## Setting the strain normal to the plane of V3Mn3Sn2 (Amm2) by biaxial strain in the (001) plane

We looked for the biaxial strain in the (001) plane that brings the strain normal to the plane of V3Mn3Sn2 (Amm2) to 0.753 % (tolerance 0.100 %), calculating with SevenNet-l3i5 in SevenNet. Only -1.6, -0.8, +0.8 and +1.6 % can be used as settings for the runs.

We started at -1.6 %, which gives 1.597 %. Because a crystal that is stretched in a plane usually gets thinner across it, a result that is too high calls for a move towards +0.8 %. That run gives -0.708 %. Linearly, the target should lie near -0.72 %. The closest setting available is -0.8 %, and it gives 0.797 %. This is close enough to 0.753 %, and the search ends after three runs.